**Finding the biaxial strain in the (0001) plane that gives GaAgO2 (R-3m) a chosen mean nearest-neighbour distance**

We want to know at which biaxial strain in the (0001) plane the mean nearest-neighbour distance of GaAgO2 (R-3m) reaches 2.0264 Å, within 0.0008 Å. We answer this with PBEsol calculations in Quantum ESPRESSO 7.5. Runs are available at 0, +0.75, +1.5 and +2.25 % and at no other settings.

At 0 %, the starting point, the calculation yields 2.0156 Å.

The value obtained so far is too low. Since stretching a crystal usually moves its atoms apart, the next run uses +1.5 %, which gives 2.0260 Å. The result is close enough to the target of 2.0264 Å, and no further runs are needed.